Target: a density of 3.569 g/cm³, give or take 0.200 g/cm³. Candidates: 10 crystals of space group R-3m. Method: PET-OMAD-S+D3(BJ) in UPET 0.3.1, one crystal per run. Each candidate with its mean atomic mass, which we already have:

| candidate | mean atomic mass (u) |
|---|---|
| Sc6InN7 | 34.47 |
| Bi2TeSe2 | 140.70 |
| LiAlO2 | 16.48 |
| BaSrZnMoO6 | 48.23 |
| Sc6GaN7 | 31.25 |
| Hf3Ge3N8 | 61.82 |
| YScAl2N4 | 30.48 |
| YIn3N4 | 61.17 |
| Sc3InN4 | 38.21 |
| Sc6AlN7 | 28.20 |

The choice is guided by earlier results for crystals of space group R-3m, in which a higher mean atomic mass mostly meant a higher density.

First candidate: YIn3N4. Its density comes out at 8.007 g/cm³. Too high, so we go to a lower mean atomic mass: LiAlO2 (16.48 u), which gives 3.512 g/cm³. That matches the target of 3.569 g/cm³, so this crystal is the one, found after two runs.